At what biaxial strain in the (001) plane does Cu3Ag3Bi2 (Pmm2) reach a strain normal to the plane of -1.95 %, within 0.50 %? To find out, I run calculations with vdW-DF-cx in SIESTA 5.4.2. The calculations can be set up at -3, -1.5, +1.5 and +3 %, and at no other settings.

I start at -1.5 %, which gives 3.07 %. So far the result is too high. It is known that a crystal that is stretched in a plane usually gets thinner across it. That points to +1.5 % as the next setting, and it gives -2.19 %. That is close enough to the target of -1.95 %, and the search stops after two runs. An interpolation between runs gives about +1.36 % for exactly -1.95 %.